# A prescribed lattice parameter a for Mg3H4Se5 (P-3m1) and the pressure required to reach it

The pressure at which the lattice parameter a of Mg3H4Se5 (P-3m1) attains 3.918 Å, to within 0.008 Å, is to be determined. For this purpose, calculations are carried out with LDA using CP2K 2026.2. The settings open to calculation are restricted to 0, 2, 4 and 6 GPa.

The first run, at 0 GPa, gives 4.071 Å. The value obtained so far is too high. Since pressure usually shortens the lattice parameters, the next run is made at 2 GPa, which gives 4.012 Å. From a straight line through the two most recent results, the target is expected at about 5.2 GPa. At 6 GPa, the closest setting available, 3.918 Å is obtained. With 3.918 Å at 6 GPa, the target is met, and no further runs are needed.